Finding the biaxial strain in the (001) plane that gives SiC (zinc blende) the wanted in-plane stress

We want to find the biaxial strain in the (001) plane at which SiC (zinc blende) has an in-plane stress of -3.98 GPa, give or take 0.90 GPa. To find it, we run PBEsol in VASP. Runs exist for -2, -1, +1 and +2 %. Those are the only settings we can pick from.

Our first setting is +2 %, and it gives 8.03 GPa. The current value is too high. It is known that more stretching needs more tensile stress. Following that, the next setting is +1 %, with a result of 4.15 GPa. A linear estimate from the last two points puts the target near -1.1 %. So we go to -1 %, the closest available setting, and get -4.45 GPa. So the result falls within the tolerance, and the search is finished after three runs.